### Step by step: screening crystals of two elements for their linear thermal expansion coefficient at 300 K

Using PBEsol in VASP, we calculate the linear thermal expansion coefficient at 300 K of one candidate at a time, looking among 9 crystals of two elements for one that gives 21.0 ×10⁻⁶/K within 0.6 ×10⁻⁶/K. Earlier calculations give the bulk modulus for every candidate, as shown in the following table.

```
candidate     structure  bulk modulus (GPa)
AlAg           I4_1/amd                 103
TcSi              P2_13                 248
BeTe        zinc blende                  60
Li2Se      antifluorite                  35
OsSi              P2_13                 234
BaSe3           P-42_1m                  36
CuPt            WC type                 227
TiMo2            I4/mmm                 210
Ti3Sb             Pm-3n                 130
```

Earlier results for crystals of two elements show that those with a higher bulk modulus mostly have a smaller linear thermal expansion coefficient at 300 K. We can use this to guide our choice.

The first candidate is OsSi, and its linear thermal expansion coefficient at 300 K comes out as 4.4 ×10⁻⁶/K. To bring the value up toward the target, we try BaSe3, with a lower bulk modulus of 36 GPa. The result is 21.0 ×10⁻⁶/K. The search ends with BaSe3, at 21.0 ×10⁻⁶/K. That meets the target, and it needed two runs.